The maximum zone-centre phonon frequency without LO shift is to be calculated with SevenNet-l3i5 in SevenNet 0.13.0, one crystal at a time, until one of 14 crystals that contain silver is found with a value of 293.48 cm⁻¹, within 10.00 cm⁻¹. Before the search starts, the mean nearest-neighbour distance of the candidates is already available from earlier calculations. The values are collected here.

```
candidate           mean nearest-neighbour distance (Å)
Zr4Ti4ZnAg3 (I4mm)                                2.875
Al4CoNiAg2 (I4mm)                                 2.567
YAgSO (P3m1)                                      2.241
AlAgTe2 (R-3m)                                    2.897
InAgSe (P4/mmm)                                   2.836
SrAg4CS (P-6m2)                                   2.397
Zr4Ti4Ag3Au (I4mm)                                2.874
Cs4AgF5 (C2/m)                                    2.598
CdAgN (P-6m2)                                     2.170
MnAg3 (Cu3Au type)                                2.902
LiAg2Bi (Heusler)                                 3.003
MgZnAgSi (F-43m)                                  2.800
In3Ag5O4 (Pm)                                     2.140
InAgS2 (I-42d)                                    2.525
```

Earlier results for crystals that contain silver show that those with a larger mean nearest-neighbour distance mostly have a lower maximum zone-centre phonon frequency without LO shift. This guides the choice of the next candidate.

1. The first run is for AlAgTe2 and gives 230.24 cm⁻¹.
2. The result lies below the target, which points to a smaller mean nearest-neighbour distance. The next candidate is MgZnAgSi, with 2.800 Å, and it gives 223.49 cm⁻¹.
3. The rule of thumb fails for MgZnAgSi, whose result moved away from the target. The mean nearest-neighbour distance is not all that counts, and further candidates are tried. Since the value is too low, the next crystal should have a smaller mean nearest-neighbour distance. The choice is Al4CoNiAg2, at 2.567 Å, and it yields 299.72 cm⁻¹.

That is within the tolerance, so this is the crystal the search was meant to find.